The aim is to find the pressure at which SrYGaO4 (I4mm) has a mean nearest-neighbour distance of 2.0649 Å, to within 0.0030 Å. Each run uses PBE in VASP. Results can be obtained at 0, 4, 8, 12 and 16 GPa, but not at intermediate settings.

The search begins at 12 GPa, which gives 2.0357 Å. So far the result is too low. It is known that pressure usually brings the atoms closer together. The search therefore moves to 8 GPa, which gives 2.0486 Å.

A straight line through the last two runs reaches the target at about 2.9 GPa. The nearest available setting is 4 GPa, which gives 2.0630 Å. The target was 2.0649 Å. This result is within the tolerance, so no further run is needed.